**Finding the biaxial strain in the (001) plane that brings MgZnCd2S4 (Pm) to a chosen minimum direct gap**

To find where the minimum direct gap of MgZnCd2S4 (Pm) comes to 1.33 eV, within 0.01 eV, we vary the biaxial strain in the (001) plane and calculate each setting with LDA in VASP. Before these calculations, PBEsol relaxes the crystal structures. We can compute the crystal only at -1.2, 0, +1.2 and +2.4 %.

The first run, at 0 %, gives 1.54 eV. Too high. To find the direction, we add a run at +2.4 % and obtain 1.33 eV. That is within the tolerance, so the search stops here.